This memo records a search among 10 crystals of space group Pm-3m for a volume per atom of 32.72 Å³ within 0.60 Å³, calculating one candidate at a time with rev-vdW-DF2 in VASP.

For guidance, the already known mean atomic mass of the candidates is tabulated below.

| candidate | mean atomic mass (u) |
|---|---|
| Zr3NbC4 | 52 |
| Zr3VC4 | 47 |
| Na4BrCl3 | 35 |
| NbV3C4 | 37 |
| AlFe3C | 41 |
| Ti3VC4 | 30 |
| Te | 128 |
| Ge3SnSe4 | 82 |
| Ta3NbC4 | 85 |
| Hf3VC4 | 79 |

Within crystals of space group Pm-3m, earlier results link a higher mean atomic mass to a larger volume per atom in most cases. The selection relies on this.

The search starts with Zr3VC4, which gives 12.03 Å³.

The result is below the target, so the next candidate has a higher mean atomic mass: Te, at 128 u. It gives 32.36 Å³.

This crystal meets the target of 32.72 Å³ within tolerance. The search ends after two runs.